The task is to pick, from 9 crystals of three elements, the one whose minimum direct gap is 2.00 eV within 0.10 eV. We work through the candidates one by one, using G0W0@PBEsol in VASP. Before these calculations, the crystal structures had been relaxed with a different method, PBEsol. Before starting, it helps to list what we already know: the mean atomic mass of every candidate.

```
candidate              mean atomic mass (u)
Al2InP3 (I-4m2)                          44
BC2N (P222_1)                            12
YNiBi (half-Heusler)                    119
Ga3InP4 (P-4m2)                          56
CsKS (P4/nmm)                            68
Hf2SN2 (Immm)                            83
K2BaS2 (P-3m1)                           56
ScNiBi (half-Heusler)                   104
MgZnO2 (P-6m2)                           30
```

When we look at earlier results for crystals of three elements, a higher mean atomic mass tends to go with a smaller minimum direct gap. That gives us a sensible way to choose. The first candidate is Al2InP3, and its minimum direct gap comes out as 2.48 eV. We are above the target, so we go to Ga3InP4, whose mean atomic mass of 56 u is higher. This gives 1.96 eV. This is within the tolerance of the target, so this crystal is the one we were looking for.